The question is which biaxial strain in the (001) plane brings the strain normal to the plane of HfPtGe2 (Pmn2_1) to 2.444 %, within 0.200 %. Calculations with PBE in VASP 6.6.1 answer it. Runs are possible only at -2, -1, +1 and +2 %.

The first run, at +1 %, gives -1.135 %. The value so far is too low. It is known that a crystal that is stretched in a plane usually gets thinner across it. This points to -1 %. The run there gave 1.155 %. Fitting a straight line to the last two points puts the target at about -2.1 %. The run at -2 %, the nearest option, gives 2.341 %. The value falls inside the tolerance. The search took three runs in all.